**IrO2 (rutile): volume per atom against biaxial strain in the (110) plane**

Which biaxial strain in the (110) plane gives IrO2 (rutile) a volume per atom of 11.35 Å³, within 0.01 Å³? This is found by calculation, with MACE-MPA-0 in MACE. The choice is restricted to 0, +0.5, +1 and +1.5 %.

Starting at 0 %, the value comes out at 11.11 Å³. So far the result is too low. It is known that stretching a crystal usually gives it more volume. The search therefore moves to +1 %, which gives 11.27 Å³. A straight line through the last two runs reaches the target at about +1.50 %. The nearest available setting, +1.5 %, gives 11.35 Å³. This lies close enough to the target of 11.35 Å³, and the search stops after three runs.